A wanted effective electron mass among crystals that contain tantalum: work so far

I have 13 crystals that contain tantalum to choose from, and I want one with an effective electron mass of 3.4 mₑ within 0.1 mₑ. I compute the effective electron mass for one candidate at a time, with PBE in the unnamed code. The table below gives the minimum direct gap of each candidate, as known from earlier calculations.

| candidate | structure | minimum direct gap (eV) |
|---|---|---|
| K2TaSbO6 | P4/mmm | 1.12 |
| Y2TaAsO8 | Cm | 3.19 |
| Na2TaAsO6 | R-3 | 2.50 |
| TaSn2SbO6 | I4/m | 1.21 |
| Ta2NbPO10 | Amm2 | 3.34 |
| ScTaPb2O6 | Fm-3m | 2.60 |
| YTaO4 | P2_1 | 3.44 |
| NaCa2Ta3O10 | P4/mmm | 2.63 |
| Lu2TaNbO8 | P2 | 3.79 |
| KTaS3 | R3c | 0.76 |
| KTaO3 | cubic perovskite | 2.78 |
| KTaBi2O6 | P4mm | 1.80 |
| TaNb2AsO10 | Amm2 | 3.10 |

Among crystals that contain tantalum, earlier results show that a larger minimum direct gap mostly goes with a larger effective electron mass. I let this guide which candidate to try. The first calculation, for TaSn2SbO6, gives 0.4 mₑ. The value is too low. So the next pick is Lu2TaNbO8, whose minimum direct gap is larger, at 3.79 eV. It gives 3.4 mₑ. I therefore ended the search here, since this is the crystal I set out to find.